Target: a work function of 4.26 eV, within 0.09 eV, among 14 films that contain carbon. Candidates are calculated sequentially with r2SCAN in VASP 6.6.1. Values of mean nearest-neighbour distance from earlier calculations are available for all candidates:

| candidate | crystal structure | film | mean nearest-neighbour distance (Å) |
|---|---|---|---|
| NbC(001) | rock salt | 6.7 Å | 2.17 |
| MoSiC2(11-20) | R3m | 4.6 Å | 1.87 |
| VC(001) | rock salt | 10.3 Å | 2.01 |
| Zr2TaC2N(001) | I4/mmm | 20.5 Å | 2.21 |
| HfNbC2(110) | P4/mmm | 9.1 Å | 2.20 |
| HfTiCN(110) | P4/mmm | 8.8 Å | 2.13 |
| Ta2NbC3(001) | Cmcm | 4.4 Å | 2.14 |
| Si2GeC5(010) | Cm | 7.5 Å | 1.68 |
| Si4C(11-20) | R3m | 7.0 Å | 2.09 |
| NbSi3C4(11-20) | R3m | 4.7 Å | 1.85 |
| Hf6CN5(100) | C2/m | 13.5 Å | 2.21 |
| Nb2VCN2(110) | I4/mmm | 8.6 Å | 2.09 |
| Ti2Mo2CN(010) | Imm2 | 8.4 Å | 2.03 |
| Nb2C(100) | Pnma | 10.9 Å | 2.15 |

In earlier results for films that contain carbon, crystals whose mean nearest-neighbour distance is larger mostly have a work function that is smaller. This trend steers the search. First, Hf6CN5(100) is calculated, giving 2.00 eV. The last result is short of the target, so the search moves to NbSi3C4(11-20), which has a smaller mean nearest-neighbour distance (1.85 Å). It returns 4.62 eV. The last two results, joined by a straight line, indicate a mean nearest-neighbour distance of around 1.90 Å. The closest candidate still available is MoSiC2(11-20) (1.87 Å). Its result is 4.73 eV. The rule of thumb fails for MoSiC2(11-20), whose result lies further from the target. The mean nearest-neighbour distance alone does not decide the outcome, and the search carries on. As the value exceeds the target, a crystal with a larger mean nearest-neighbour distance is chosen next. This is VC(001), at 2.01 Å, and the result is 4.23 eV. The value is close enough to 4.26 eV, so this is the crystal required.